# The minimum direct gap of MgGeSn4O6 (P4mm) as a function of pressure

For MgGeSn4O6 (P4mm), we seek the pressure giving a minimum direct gap of 1.380 eV, with a tolerance of 0.020 eV, from rev-vdW-DF2 calculations carried out in VASP. Calculations are available only at 0, 1.5, 3 and 4.5 GPa.

A first run at 0 GPa returns 1.064 eV. At the extreme setting the first result was too low, which leaves settings on one side only. The next run, at 3 GPa, gave 1.310 eV. From the last two runs, a linear estimate puts the target at about 3.9 GPa. The closest available setting is 4.5 GPa, which gives 1.381 eV. This value falls within the tolerance, and no further runs are needed.

The runs described above are listed below in the order in which they were made.

\begin{tabular}{lr}
\hline
pressure (GPa) & minimum direct gap (eV) \\
\hline
0 & 1.064 \\
3 & 1.310 \\
4.5 & 1.381 \\
\hline
\end{tabular}